**Selection by degree of spin polarisation near the Fermi level within crystals of four elements**

The task is to identify, among 12 crystals of four elements, one with a degree of spin polarisation near the Fermi level of 30 % within 3 %. Calculations with PW91 in GPAW are carried out for one candidate at a time. Before the present calculations, PBEsol had been used to relax the crystal structures.

Each candidate's mean atomic mass, known beforehand, is given in the following table.

| candidate | structure | mean atomic mass (u) |
|---|---|---|
| CaCr2AsP | I4mm | 49.99 |
| MnFePdSi | F-43m | 61.32 |
| SrZrFe2O6 | R32 | 38.65 |
| CrFeIr4Ge2 | R-3m | 127.75 |
| Co4Ir2WMo | Amm2 | 112.50 |
| Hf3Co3SiGe2 | P-62m | 98.40 |
| La2MnNiS6 | Fm-3m | 58.38 |
| CrCoTeSe | P3m1 | 79.38 |
| Co2Ni3PdRu2 | Pmm2 | 75.31 |
| Pt2Re2SnSb | R3m | 167.18 |
| NbMn2RuO6 | R3 | 39.98 |
| CaMn2AsP | I4mm | 51.17 |

Earlier results for crystals of four elements show that those with a higher mean atomic mass mostly have a lower degree of spin polarisation near the Fermi level, and this guides the choice of candidates.

The search started from Pt2Re2SnSb, for which the calculated degree of spin polarisation near the Fermi level is 4 %. The last result is too low, so a crystal with a lower mean atomic mass was taken next: CrFeIr4Ge2, with a mean atomic mass of 127.75 u. It gave 3 %. For CrFeIr4Ge2, the rule of thumb did not hold: the result moved away from the target. Evidently more than the mean atomic mass is involved, and the search proceeds. Since the value falls short of the target, the next candidate was chosen with a lower mean atomic mass. This is Hf3Co3SiGe2, at 98.40 u, and the result was 3 %. The result lies below the target. Accordingly, MnFePdSi was selected, whose mean atomic mass of 61.32 u is lower. Its calculation yielded 52 %. A linear estimate from the last two results suggests a mean atomic mass of roughly 77.97 u. The closest remaining candidate is CrCoTeSe, with 79.38 u, whose calculation yielded 28 %. This identifies the crystal sought, and no further candidates need to be examined.